### Adjusting the share of Sb replaced by As to set the bulk modulus of GaIn5Sb5P (Cm)

Let us ask at what share of Sb replaced by As the bulk modulus of GaIn5Sb5P (Cm) equals 46.86 GPa, allowing a tolerance of 0.60 GPa. The answer comes from calculations with SevenNet-l3i5, made in SevenNet 0.13.0. Calculations are available only at the following settings: 0, 20, 60, 80 and 100 %.

Starting at 60 %, we find 45.83 GPa. That lies below the target, but from one point we cannot yet tell the direction. A second run at 100 % gives 51.22 GPa.

The results at 60 % and 100 % now bracket the target. A run at 80 %, between them, gives 47.21 GPa. With this result inside the tolerance, the search is complete. It took three runs. Between the runs, interpolation puts the point where the value is exactly 46.86 GPa at about 74.9 %.